Selection of crystals that contain magnesium by maximum zone-centre phonon frequency without LO shift

Among 13 crystals that contain magnesium, one with a maximum zone-centre phonon frequency without LO shift of 658 cm⁻¹, within 20 cm⁻¹, was sought. Candidates were calculated one after another with PBEsol, using VASP 6.6.1.

The bulk modulus of each candidate, known from earlier calculations, was as follows.

| candidate | structure | bulk modulus (GPa) |
|---|---|---|
| CaMg2Bi2 | P-3m1 | 38.29 |
| CaMgAsCl | Pmm2 | 41.63 |
| Mg5HgO6 | P4/mmm | 142.29 |
| Mg2Hg2SeS3 | P3m1 | 55.48 |
| MgZnCdO3 | P2_1/m | 156.62 |
| MgAl2Se4 | I-42m | 38.70 |
| CaLi4MgSi2 | R3m | 27.40 |
| Mg4ZrSnO8 | F-43m | 151.46 |
| MgCd2Te3 | P3m1 | 39.78 |
| BaMgAl3 | I-4m2 | 48.73 |
| Mg3AsH3 | Pm-3m | 49.43 |
| MgCdTe2 | I-42d | 38.75 |
| MgScGaSnN4 | Pm | 142.44 |

Among crystals that contain magnesium, a higher bulk modulus had mostly gone with a higher maximum zone-centre phonon frequency without LO shift in earlier results. The choice was guided by this.

The first candidate was Mg4ZrSnO8, whose maximum zone-centre phonon frequency without LO shift came out as 760 cm⁻¹.

To bring the value down, Mg5HgO6 was calculated next, its bulk modulus being 142.29 GPa and thus lower. The result was 647 cm⁻¹.

This crystal matched the target of 658 cm⁻¹, and the search was ended after two runs.